**A crystal with a chosen ionisation energy from among films with (11-20) faces that contain selenium**

Among 11 films with (11-20) faces that contain selenium, we look for an ionisation energy of 5.4 eV, allowing 0.1 eV. Candidates are calculated one after another with PBE in GPAW. Before the calculations, the structures were relaxed using PBEsol. We start from the band gap of the candidates, as found in earlier calculations.

| candidate | crystal structure | film | band gap (eV) |
|---|---|---|---|
| SnPbTeSe(11-20) | R3m | 8.8 Å | 0.8 |
| Pb3SeS2(11-20) | P-3m1 | 8.4 Å | 1.2 |
| GeSe(11-20) | R3m | 11.7 Å | 0.7 |
| Zn2SeS(11-20) | R3m | 3.9 Å | 2.9 |
| MgHgTeSe(11-20) | P3m1 | 8.9 Å | 1.4 |
| Hg2TeSe(11-20) | R3m | 11.2 Å | 0.4 |
| ZnCdTeSe(11-20) | P3m1 | 4.3 Å | 2.6 |
| ScTlSe2(11-20) | R-3m | 3.9 Å | 2.0 |
| Hg3Te2Se(11-20) | P3m1 | 4.5 Å | 1.4 |
| Mg3TeSeS(11-20) | P3m1 | 10.6 Å | 2.2 |
| ZnSnTeSe(11-20) | R3m | 10.2 Å | 1.0 |

Earlier results for films with (11-20) faces that contain selenium show that those with a larger band gap mostly have a higher ionisation energy, which guides our choice among them. Our first calculation, for ZnSnTeSe(11-20), yields 4.8 eV. The value is too low, and ScTlSe2(11-20), having a larger band gap of 2.0 eV, is therefore examined. It gives 5.5 eV. This is the crystal we were after, which completes the search.